**Screening crystals of space group Cmcm for a wanted band gap**

Goal: among 8 crystals of space group Cmcm, find one whose band gap is 4.90 eV, allowing 0.10 eV either way. We run HSE06@PBE in GPAW 26.7.0 for one candidate at a time. Before these calculations, all structures were relaxed with r2SCAN.

The table below gives the mean atomic mass of each candidate, which is known beforehand.

```
candidate   mean atomic mass (u)
SrZrO3                      45.4
SrHfO3                      62.8
LiI                         66.9
NaBF4                       18.3
BaMgSO                      52.4
CsAg2BrCl2                  83.2
RbAuSe                     120.5
K2TeOF4                     37.2
```

The choice is guided by a trend seen in earlier results for crystals of space group Cmcm: the ones with a higher mean atomic mass mostly have a smaller band gap.

Our first calculation is for CsAg2BrCl2. The result is 3.47 eV. Since that falls short, we go for a lower mean atomic mass. LiI, with a mean atomic mass of 66.9 u, gives 4.89 eV. This crystal meets the target of 4.90 eV within the tolerance, and the search ends.